To locate the strain along [0001] under uniaxial stress at which SrCaCu2Sb2 (P-3m1) attains a uniaxial stress of -1.063 GPa within 0.100 GPa, we performed PBE calculations in VASP 6.6.1 at several settings. Within the present set of calculations, the setting can take only the values -2, -1, +1 and +2 %, and values in between are not accessible.

We begin at -1 %, where the calculation yields -0.530 GPa. As the current result is too high and more stretching needs more tensile stress, the search continues on the side this indicates, with -2 %. That run gives -1.069 GPa. The result therefore agrees with the target of -1.063 GPa within the tolerance, and no further runs are needed. If the runs are interpolated, the setting at which the value is exactly -1.063 GPa comes to about -1.99 %.